We search 10 crystals that contain niobium for an effective hole mass of 1.69 mₑ, allowing 0.06 mₑ. The candidates are calculated one after another with PBE, using SIESTA. The table below lists the band gap of every candidate, taken from earlier calculations.

| candidate | structure | band gap (eV) |
|---|---|---|
| ScNbO4 | Cmmm | 1.96 |
| SrLi2TaNbO7 | Cmcm | 1.74 |
| NaCa2Nb3O10 | P4/mmm | 1.50 |
| NbNO | I4_1md | 1.07 |
| Na2TaNbSe6 | R3 | 0.69 |
| Li2TaNbS6 | R3 | 0.84 |
| K2TaNbO6 | P4mm | 1.46 |
| Nb3Al3N8 | P-6 | 0.47 |
| NbTl6AsSe8 | P-43m | 0.64 |
| TaNbAl2O8 | Immm | 1.49 |

For crystals that contain niobium, earlier results show that band gap and effective hole mass mostly rise together: a larger band gap usually means a larger effective hole mass. The choice follows from this.

First, Nb3Al3N8 is calculated. The result is 1.40 mₑ. Too low. A larger band gap should help, so the next candidate is Na2TaNbSe6, with a band gap of 0.69 eV. It gives 0.73 mₑ. The result for Na2TaNbSe6 moved away from the target, against the rule of thumb, so the band gap is not all that counts. The search continues. Since the value is too low, we choose TaNbAl2O8, whose band gap is larger, at 1.49 eV. Its result is 1.67 mₑ. This crystal meets the target of 1.69 mₑ within the tolerance, so it is the one we wanted.